**Setting the ionisation energy of BN (zinc blende) by thickness of a film with (110) faces**

Which thickness of a film with (110) faces gives BN (zinc blende) an ionisation energy of 6.612 eV? A deviation of up to 0.009 eV is accepted. The ionisation energy is calculated with PBEsol in GPAW. All crystal structures had been relaxed with PBE before these calculations. Calculations can be done for 5.1, 6.4, 7.7 and 9 Å and for no other setting.

The first run, at 9 Å, gives 6.693 eV.

The value from the first run is too high. That run used an extreme setting, so every remaining setting lies on one side. We try 6.4 Å next and get 6.572 eV.

The target is crossed somewhere between 6.4 Å and 9 Å. A run at 7.7 Å gives 6.618 eV.

That is within the tolerance, so no further run is needed. Total: three runs.